A band gap of 0.43 eV, to within 0.03 eV, is sought among 9 films that contain aluminium. One candidate at a time is calculated with PBE in VASP 6.6.1. Values of the mean nearest-neighbour distance are available for all candidates from earlier calculations. They are set out in the following table.

| candidate | crystal structure | film | mean nearest-neighbour distance (Å) |
|---|---|---|---|
| Al3GaPN3(11-20) | P3m1 | 8.2 Å | 1.9283 |
| Al2Ga2C3(11-20) | R-3m | 8.4 Å | 1.9817 |
| GaAl3N4(11-20) | R-3m | 5.8 Å | 1.9189 |
| TiAl2(100) | Cmmm | 11.8 Å | 2.7492 |
| AlGa2In3N6(10-10) | P31m | 5.1 Å | 1.9453 |
| AlGa2AsP2(11-20) | P3m1 | 5.9 Å | 2.3796 |
| AlN(0001) | P6_3/mmc | 18.8 Å | 1.9128 |
| AlBN2(010) | Cm | 4.0 Å | 1.5258 |
| CaAl2Si2(11-20) | P-3m1 | 8.3 Å | 2.5830 |

The choice is guided by earlier results for films that contain aluminium, in which the band gap is mostly smaller where the mean nearest-neighbour distance is larger.

1. For Al2Ga2C3(11-20), the first candidate, a band gap of 0.85 eV is calculated.
2. Too high a value calls for a larger mean nearest-neighbour distance, and AlGa2AsP2(11-20), with 2.3796 Å, is calculated next, yielding 0.49 eV.
3. A straight line through the last two results puts the target at a mean nearest-neighbour distance of about 2.4459 Å. Of the candidates left, CaAl2Si2(11-20) comes nearest, at 2.5830 Å. It gives 0.44 eV.

The search is ended here, since this crystal is the one sought. It was found after three runs.